Among 14 crystals that contain lanthanum, the crystal with a bulk modulus of 35.9 GPa, within 6.0 GPa, was searched for by calculating candidates individually with r2SCAN in the unnamed plane-wave code. The table below gives the formation energy of every candidate as known from previous calculations.

| candidate | structure | formation energy (eV/atom) |
|---|---|---|
| KLaTi2O6 | Fm-3m | -3.303 |
| LaSe | rock salt | -2.258 |
| La4Mg3Zn | Im-3m | -0.156 |
| LaRh2 | cubic Laves | -0.735 |
| LaScIn2O6 | P-6m2 | -2.490 |
| LaCd2Ge2 | P-3m1 | -0.433 |
| LaH2 | fluorite | -0.739 |
| La4BiSb3 | Pm-3m | -1.478 |
| LaS | rock salt | -2.459 |
| La3In | Cu3Au type | -0.388 |
| LaB6 | Pm-3m | -0.629 |
| La4ZrHf3O14 | R-3m | -3.838 |
| LaPt2 | cubic Laves | -1.162 |
| La4Y2O9 | R3 | -3.710 |

For crystals that contain lanthanum, previous calculations indicate that those with a higher formation energy mostly have a lower bulk modulus, and the next candidate was chosen on this basis.

The search started with La4BiSb3, yielding 53.9 GPa. With the result above the target, the search moved to LaPt2, whose formation energy is higher at -1.162 eV/atom, and obtained 156.4 GPa. The calculation for LaPt2 moved the result in the wrong direction, showing that other factors besides the formation energy play a part. The search went on. Since the value was too high, La4Mg3Zn was calculated next, its formation energy of -0.156 eV/atom being higher. The result was 36.7 GPa. As the value lies within the tolerance, this is the crystal sought, found after three runs.